A crystal with a chosen band gap among crystals that contain indium

Among 10 crystals that contain indium, which one has a band gap of 1.030 eV to within 0.040 eV? I find out by calculating candidates one by one with optB88-vdW, in VASP. Before these calculations I relaxed the crystal structures with a different method, r2SCAN. The mean atomic mass of each candidate is already known and is listed below.

| candidate | structure | mean atomic mass (u) |
|---|---|---|
| InCu | R-3m | 89 |
| Ga3In2N5 | I-4m2 | 51 |
| Li2In2SeS3 | C2 | 52 |
| ScAlIn2N4 | I-4m2 | 45 |
| Sc3In2N5 | Immm | 43 |
| LaInSe3 | Pnma | 98 |
| AlIn3N4 | Pm | 53 |
| InAg | C2/m | 111 |
| AlGa2InSb4 | Pmm2 | 96 |
| Ga3In2As5 | I-4m2 | 81 |

Earlier results for crystals that contain indium show that those with a higher mean atomic mass mostly have a smaller band gap, and I use this to guide the choice.

1. Beginning with LaInSe3, I get 0.887 eV.
2. The value falls short of the target. Next comes InCu, with a lower mean atomic mass of 89 u, and it gives 0.000 eV.
3. The result for InCu moved away from the target, against the rule of thumb, so mean atomic mass is not all that counts. I continue the search. Since the result lies below the target, I choose a candidate with a lower mean atomic mass. It is ScAlIn2N4 (45 u), and the result is 0.796 eV.
4. That is too low, so I turn to a crystal with a lower mean atomic mass: Sc3In2N5, whose mean atomic mass is 43 u. It gives 1.030 eV.

With this result the crystal matches the target, and I stop.